# Setting the biaxial strain in the (001) plane to reach a wanted mean nearest-neighbour distance for Ni4Si3Ge (Pm)

Here is a search problem. For Ni4Si3Ge (Pm), at which biaxial strain in the (001) plane does the mean nearest-neighbour distance come to 2.3028 Å within 0.0010 Å? The runs use MACE-MPA-0 in MACE. Only the settings -1.6, -0.8, 0, +0.8 and +1.6 % are open to us, so we work with these.

At -1.6 %, the first calculation gives 2.2891 Å. So far the result is too low. Here it helps that stretching a crystal usually moves its atoms apart. Following that, we move to -0.8 %, which gives 2.2936 Å. Using a linear estimate through the last two points gives about +0.84 %. The nearest setting is +0.8 %, and there the value is 2.3034 Å. This is within the tolerance, so the search ends here.